### Target minimum direct gap for Na2O (antifluorite): a scan over pressure

This search looks for the pressure that brings the minimum direct gap of Na2O (antifluorite) to 2.02 eV. A deviation of up to 0.05 eV is accepted. All runs use PBE+D3 in CP2K. The set of possible settings was limited to 0, 5, 10 and 15 GPa.

At 5 GPa, the calculation yields 2.43 eV. This is too high. One run does not show which direction to go, so a second run is made at 15 GPa. It gives 3.04 eV. A straight line through the last two runs reaches the target at about -1.7 GPa. The nearest available setting is 0 GPa. It gives 2.03 eV. The result is within the tolerance. No further runs are needed.

All runs are collected in the following table. They appear in the order in which they were carried out.

| pressure (GPa) | minimum direct gap (eV) |
|---|---|
| 5 | 2.43 |
| 15 | 3.04 |
| 0 | 2.03 |